Among 10 crystals of two elements, I looked for an electronic permittivity of 2.25 to within 0.10, calculating one candidate at a time with r2SCAN in the unnamed code.

For each candidate, the band gap is known from earlier calculations. Here are the values.

<table>
<tr><th>candidate</th><th>structure</th><th>band gap (eV)</th></tr>
<tr><td>CaC2</td><td>C2/m</td><td>2.6</td></tr>
<tr><td>Mg2C3</td><td>Pnnm</td><td>2.0</td></tr>
<tr><td>ScF3</td><td>R-3c</td><td>7.0</td></tr>
<tr><td>RbCl</td><td>rock salt</td><td>5.6</td></tr>
<tr><td>CaS</td><td>rock salt</td><td>2.8</td></tr>
<tr><td>ZrO2</td><td>Pbcn</td><td>4.9</td></tr>
<tr><td>MgTe</td><td>NiAs type</td><td>1.4</td></tr>
<tr><td>Y2O3</td><td>P-3m1</td><td>4.7</td></tr>
<tr><td>SiO2</td><td>P6_222</td><td>6.3</td></tr>
<tr><td>SrCl2</td><td>Pnnm</td><td>6.1</td></tr>
</table>

Earlier results offer a useful hint for crystals of two elements. Those with a larger band gap mostly have a lower electronic permittivity, so I chose with that in mind.

I began with MgTe and got 7.58. Since the value is too high, I chose ScF3, with a band gap of 7.0 eV, which is larger. The result is 2.12. The linear estimate from the last two results is a band gap of about 6.9 eV. SiO2, with 6.3 eV, is nearest among those left and gives 2.27. That meets the target of 2.25, so this crystal is the one.